**Pressure as a handle on the mean nearest-neighbour distance of Sr2ZrNbO6 (P4/mmm)**

The question is at which pressure the mean nearest-neighbour distance of Sr2ZrNbO6 (P4/mmm) reaches 2.167 Å, within 0.003 Å. I answered it with revPBE calculations in SIESTA. For reference, the setup only allows runs at 0, 4, 8 and 16 GPa.

At 8 GPa, the first calculation comes out at 2.195 Å. The value so far is too high. Since pressure usually brings the atoms closer together, the next setting to try is 16 GPa, which gave 2.168 Å. That's within the tolerance, so the search is done.